Locating a prescribed mean nearest-neighbour distance within crystals that contain gallium

Among 13 crystals that contain gallium, the search looks for a mean nearest-neighbour distance of 2.77 Å, allowing 0.03 Å. Each candidate is calculated separately with PBE in VASP.

Known beforehand for all candidates is the mean atomic mass, given here:

```
candidate	structure	mean atomic mass (u)
Nb6GaGe	Pm-3	87.47
Sc3GaInN5	Cm	38.94
AlGaSbN	Pmc2_1	58.12
GaB4PN4	R3m	20.00
GaNi	CsCl type	64.21
CaAl2Ga2O7	P-1	28.79
AlGaInP3	Cc	50.74
ZnGaAgAs2	P2/m	78.56
GaPd3	Cu3Au type	97.25
Al2GaSb2N	P3m1	63.54
AlGa2AsN4	P-42m	37.17
Ga2CoAg	Amm2	76.56
GaCuBSe4	I-4	65.71
```

Among crystals that contain gallium, a higher mean atomic mass has mostly gone with a larger mean nearest-neighbour distance in earlier results. The search uses this as a guide.

The calculation for GaNi comes first and yields 2.53 Å. Since the value is below the target, the search moves to a higher mean atomic mass. Ga2CoAg, at 76.56 u, yields 2.49 Å. Contrary to the rule of thumb, Ga2CoAg lies further from the target. Factors other than the mean atomic mass play a part. The search goes on. Since the value is below the target, the search moves to a higher mean atomic mass. GaPd3, at 97.25 u, yields 2.77 Å. With this result inside the tolerance, the crystal is identified and the search is complete after three runs.